For 11 crystals of three elements, the task is to find one whose elastic constant C33 equals 143.16 GPa within 10.00 GPa, by calculating the elastic constant C33 of single candidates in SIESTA with BLYP. For each candidate, the volume per atom has been obtained in earlier calculations. These values are listed here.

```
candidate         volume per atom (Å³)
Cs2HI (P4/mbm)                    45.5
ZrRuC (P-62m)                     13.4
CaZrP2 (R-3m)                     22.3
MgTiN2 (P3m1)                     11.5
Sc2PI3 (P4/mmm)                   32.0
Cs2IF (P4/mbm)                    43.0
Li4CdP2 (R-3m)                    20.3
CaZrSb2 (R-3m)                    30.0
MgZrN2 (P3m1)                     13.4
Al4AsP3 (R3m)                     22.6
Sc2PBr3 (P4/mmm)                  26.7
```

Earlier results for crystals of three elements show that those with a larger volume per atom mostly have a lower elastic constant C33. This is used to guide the choice of candidates.

A first calculation for Cs2HI gave an elastic constant C33 of 27.05 GPa.

To bring the value up, the next pick had a smaller volume per atom. It was Sc2PI3, whose volume per atom was 32.0 Å³, and the result was 112.52 GPa.

Joining the last two results by a straight line, the target corresponds to a volume per atom of approximately 27.2 Å³. The calculation for Sc2PBr3, the nearest remaining candidate at 26.7 Å³, gave 145.38 GPa.

The target of 143.16 GPa is thereby met within the tolerance, and this crystal is identified as the one sought.